For CdCu4HgSn2Te8 (Amm2), the question was at which pressure its lattice parameter c would equal 12.222 Å, to within 0.020 Å. Runs with r2SCAN in VASP 6.6.1 were made to answer it. The calculations were restricted to the settings 0, 2, 4 and 8 GPa, and no other values were accessible.

Starting at 0 GPa, the first result was 12.369 Å.

The value so far was too high. Since pressure usually shortens the lattice parameters, the next run used 4 GPa, which gave 12.088 Å.

A straight line through the last two runs reached the target at about 2.1 GPa. The nearest available setting was 2 GPa, which gave 12.222 Å.

That value was close enough to 12.222 Å, and no further runs were made. In total the search took three runs.